Here we search 10 crystals of three elements for one with a mean nearest-neighbour distance of 2.4910 Å, accepting a deviation of 0.0300 Å. The calculations, made one candidate at a time, use LDA in VASP. To guide the search we use the mean atomic mass, which is known for each candidate and shown in the following table.

| candidate | structure | mean atomic mass (u) |
|---|---|---|
| TiRuSi2 | P4/mmm | 51.3 |
| NiCu3As2 | P-4m2 | 66.5 |
| CuAsO | Pnma | 51.5 |
| Mg2VO4 | spinel | 23.4 |
| TaAl2Rh | P4/mmm | 84.5 |
| NbCrN2 | R-3m | 43.2 |
| GaAlN2 | R3m | 31.2 |
| Zr3WO8 | P-4m2 | 48.8 |
| TiAlMo2 | Heusler | 66.7 |
| ZnPtSb2 | P-3m1 | 126.0 |

It helps to know a trend seen in earlier results for crystals of three elements: a higher mean atomic mass usually comes with a larger mean nearest-neighbour distance. We rely on this trend when picking candidates.

We begin with Mg2VO4. Its mean nearest-neighbour distance comes out as 1.8718 Å.

The result lies below the target. We therefore turn to TaAl2Rh, which has a higher mean atomic mass of 84.5 u, and obtain 2.7321 Å.

If we draw a straight line through the last two results, we expect the target near a mean atomic mass of 67.4 u. The closest remaining crystal is TiAlMo2 (66.7 u), which yields 2.6771 Å.

The result exceeds the target. Following the rule of thumb, we move to a lower mean atomic mass and calculate Zr3WO8, whose mean atomic mass is 48.8 u. The result is 2.1050 Å.

A linear estimate from the last two results suggests a mean atomic mass of roughly 60.9 u. Among those left, NiCu3As2 is the nearest, at 66.5 u. Its result is 2.4079 Å.

After five runs, the search can be brought to a close. The results so far, read together with the guiding rule, place the mean atomic mass of the wanted crystal between 66.5 u and 66.7 u. None of the candidates not yet tried lies in this interval. The nearest value obtained was that of NiCu3As2, at 2.4079 Å.